### The density of CdTe (zinc blende) versus the share of Cd replaced by Hg, and where it meets the target

At what share of Cd replaced by Hg does CdTe (zinc blende) get a density of 6.30 g/cm³, within 0.10 g/cm³? Calculations with PBEsol in VASP 6.6.1 answer that. Settings other than 0, 25, 50, 75 and 100 % could not be run, so only those values are covered.

A first run at 100 % yields 7.87 g/cm³.
With the first run at the end of the range already too high, the search could only move one way. Running 75 % gave 7.36 g/cm³.
Drawing a straight line through the last two points puts the target near 23 %. At 25 %, the closest setting available, the result is 6.34 g/cm³.
Close enough: the result is within tolerance, and three runs were needed in total.